Goal: among 11 crystals that contain sulfur, one with a maximum zone-centre phonon frequency without LO shift of 291 cm⁻¹, within 3 cm⁻¹. The maximum zone-centre phonon frequency without LO shift is calculated per candidate with SevenNet-0+D3(BJ) in SevenNet 0.13.0.

Each candidate's mean atomic mass is already available. The table lists it.

| candidate | structure | mean atomic mass (u) |
|---|---|---|
| Sb4Te3S3 | C2/m | 96.6 |
| Zr3HfSe6S2 | Pm | 82.5 |
| GaIn3Se3S | P3m1 | 85.4 |
| GaS | R-3m | 50.9 |
| Mg5SeS4 | Imm2 | 32.9 |
| Al2HgS4 | spinel | 54.7 |
| Ga4Se3S | P3m1 | 68.5 |
| Hf3SeS5 | Cm | 86.1 |
| MoTeS | R3m | 85.2 |
| HfSn3SeS7 | Pm | 69.8 |
| HfSnSe2S2 | Pm | 86.5 |

For crystals that contain sulfur, earlier results link a higher mean atomic mass to a lower maximum zone-centre phonon frequency without LO shift in most cases. The choice of candidates follows this rule.

For Al2HgS4, the first candidate, the calculation gives 416 cm⁻¹. The result exceeds the target. We pick a crystal with a higher mean atomic mass, HfSnSe2S2 at 86.5 u, and obtain 292 cm⁻¹. The result matches the target of 291 cm⁻¹, so this is the crystal sought. The search ends after two runs.